To find the share of Mg replaced by Zn that gives MgF2 (P4_2/mnm) a refractive index of 1.621 (within 0.009), we ran a series of PBEsol calculations in the unnamed code. Only the settings 0, 25, 50, 75 and 100 % can be used here, so any value in between has to be judged from these runs.

Starting at 75 %, we obtain 1.565. Too low. One run is not enough to know which way to go, so the next run is at 25 %. It gives 1.471.

Since the last step went the wrong way, we go to the other side, to 100 %, and get 1.615. That meets the target within the tolerance, which ends the search after three runs.